Calculations with MACE-MPA-0 in MACE are used, one candidate at a time, to find which of 10 crystals that contain germanium has a mean nearest-neighbour distance of 2.505 Å to within 0.030 Å. Already known for all candidates, the mean atomic mass is collected in the table below.

```json
[
  {"candidate": "ZnCuGe2O6", "structure": "R3", "mean atomic mass (u)": 37},
  {"candidate": "ZrTiGe2O8", "structure": "C222", "mean atomic mass (u)": 34},
  {"candidate": "BaSrGe2S6", "structure": "P-6m2", "mean atomic mass (u)": 56},
  {"candidate": "Ge2CSO", "structure": "Cc", "mean atomic mass (u)": 41},
  {"candidate": "Ge7Pb", "structure": "Pmm2", "mean atomic mass (u)": 89},
  {"candidate": "NbGe2", "structure": "Pnma", "mean atomic mass (u)": 79},
  {"candidate": "Co3PdSiGe", "structure": "Pmma", "mean atomic mass (u)": 64},
  {"candidate": "CaMn2Ge2", "structure": "I4/mmm", "mean atomic mass (u)": 59},
  {"candidate": "ZrNiGe2", "structure": "Pmn2_1", "mean atomic mass (u)": 74},
  {"candidate": "Si3GeC2", "structure": "C222_1", "mean atomic mass (u)": 30}
]
```

Earlier results for crystals that contain germanium show that those with a higher mean atomic mass mostly have a larger mean nearest-neighbour distance. This guides the choice among the candidates.

The first candidate is Si3GeC2, with a mean nearest-neighbour distance of 2.000 Å. To bring the value up, the next candidate is Co3PdSiGe, whose mean atomic mass is higher at 64 u. The result is 2.379 Å. According to a linear estimate from the last two results, the target lies at a mean atomic mass of about 75 u. Among those left, ZrNiGe2 is nearest (74 u) and gives 2.486 Å. With this result inside the tolerance, the search among crystals ends after three runs.